For NaLaTa2O6 (P4/mmm), the biaxial strain in the (110) plane is varied until the strain normal to the plane comes within 0.2 % of −1.9 %, with each setting calculated in VASP at the PBEsol level. Only the settings -2, -1, +1 and +2 % are available for runs.

The initial setting is +1 %, for which the calculation gives −1.0 %. The next setting is +2 %, since the value so far is too high and a crystal that is stretched in a plane usually gets thinner across it. The run with +2 % returns −2.0 %.

The search therefore ends, the target of −1.9 % having been reached within the tolerance after two runs. If the results are interpolated, a value of exactly −1.9 % corresponds to a setting of about +1.90 %.